We wanted to find the share of In replaced by Ta at which In (bcc) had a volume per atom of 26.375 Å³, give or take 0.400 Å³. For that we ran r2SCAN in the unnamed plane-wave code. Only the settings 0, 37.5, 50, 87.5 and 100 % are admissible for the calculations.

We started at 37.5 % and got 20.061 Å³.

That was too low, and from one run we could not tell which way to move, so we ran a second one at 87.5 %. It gave 18.264 Å³.

That was the wrong way. The next run was at 0 %, on the opposite side, and came out at 26.510 Å³.

This was close enough to 26.375 Å³, so no further runs were needed.

Interpolating between the runs, we found that exactly 26.375 Å³ would have been reached at about 0.8 %.